Identifying, among crystals of space group I-42m that contain oxygen, a crystal with a specified mean nearest-neighbour distance

To find a crystal with a mean nearest-neighbour distance of 2.0115 Å, within 0.0100 Å, among 11 crystals of space group I-42m that contain oxygen, the candidates are calculated successively with rigid-ion Morse in LAMMPS.

The following table lists the candidates together with their known mean atomic mass.

| candidate | mean atomic mass (u) |
|---|---|
| CaLi2SiO4 | 18 |
| Ba6SiGeO10 | 60 |
| BaZrAl2O6 | 38 |
| Zr2TiSnO8 | 40 |
| CaLi2GeO4 | 24 |
| BaTiAl2O6 | 34 |
| SrCaZr2O6 | 41 |
| SrCaSn2O6 | 46 |
| SrCaTi2O6 | 32 |
| BaCaZr2O6 | 46 |
| GeSn3O8 | 46 |

Previous results for crystals of space group I-42m that contain oxygen indicate that the mean nearest-neighbour distance is mostly larger where the mean atomic mass is higher. This relation informs the selection.

1. For BaCaZr2O6, the first candidate, the calculation yields 2.2047 Å.
2. Being too high, this value points to a crystal with a lower mean atomic mass. BaTiAl2O6, with 34 u, is calculated next and gives 1.9100 Å.
3. Drawing a straight line through the two most recent results, the target corresponds to a mean atomic mass of approximately 38 u. The closest remaining candidate is BaZrAl2O6, at 38 u, which gives 2.0254 Å.

The search concluded without a result after three runs. Taken together with the guiding criterion, the computed values indicate a mean atomic mass between 34 u and 38 u for the sought crystal, but no untried candidate lies within that range. Of the crystals studied, BaZrAl2O6 came nearest, with 2.0254 Å.